A series of r2SCAN calculations with the unnamed plane-wave code was used to identify the strain along [001] under uniaxial stress at which the c-axis product of resistivity and mean free path of ZrH2 (I4/mmm) comes to 19.76 ×10⁻¹⁶ Ω m², within 0.03 ×10⁻¹⁶ Ω m². Calculations are available only at the following settings: -3.6, -2.4, -1.2 and 0 %.

The first setting, 0 %, gives a value of 19.09 ×10⁻¹⁶ Ω m².

A value below the target at the limiting setting restricted the search to the settings on the opposite side. Accordingly, -1.2 % was chosen for the second run, and it gave 19.12 ×10⁻¹⁶ Ω m².

The value approached the target but did not reach it. A run further along, at -2.4 %, gives 19.30 ×10⁻¹⁶ Ω m².

Since the last step was in the correct direction but insufficient, we continued to -3.6 %, which gives 19.76 ×10⁻¹⁶ Ω m².

With the target of 19.76 ×10⁻¹⁶ Ω m² reproduced within the tolerance, the search is complete.

The table below summarizes all runs described above, in chronological order.

| strain (%) | c-axis product of resistivity and mean free path (×10⁻¹⁶ Ω m²) |
|---|---|
| 0 | 19.09 |
| -1.2 | 19.12 |
| -2.4 | 19.30 |
| -3.6 | 19.76 |